### Lattice parameter a of SnPb3S4 (Cmmm) as a function of pressure

The aim was to find the pressure at which the lattice parameter a of SnPb3S4 (Cmmm) reached 8.07 Å, within 0.01 Å. This was answered with PBEsol calculations in VASP. The set of settings was fixed in advance at 0, 1.5, 3, 4.5 and 6 GPa, so runs could be made at these values only.

The search began at 0 GPa, which gave 8.30 Å. So far the value had been too high. It is known that pressure usually shortens the lattice parameters. On that basis 1.5 GPa was chosen next, and it gave 8.23 Å. A straight line through the last two runs reached the target at about 4.9 GPa. The nearest setting available, 4.5 GPa, gave 8.11 Å. From the last two runs, a linear estimate pointed to about 5.5 GPa. At 6 GPa, the nearest setting available, the result was 8.06 Å. This met the target of 8.07 Å: at 6 GPa, the value was 8.06 Å, after four runs.